Which biaxial strain in the (001) plane gives Al3Ni5 (Cmmm) a density of 7.31 g/cm³, within 0.01 g/cm³? Runs with LDA in CP2K 2026.2 are used to find it. Runs are available only at -3, -2, -1 and 0 %.

The search starts at 0 %. The result is 7.15 g/cm³. The last result was too low. The next setting was chosen on the side indicated by a known effect. That effect is that stretching a crystal usually lowers its density. With -1 %, the value is 7.23 g/cm³.

A linear estimate from the last two runs puts the target near -2.0 %. The closest setting is -2 %, which gives 7.31 g/cm³. This is within the tolerance of the target, so the search stops.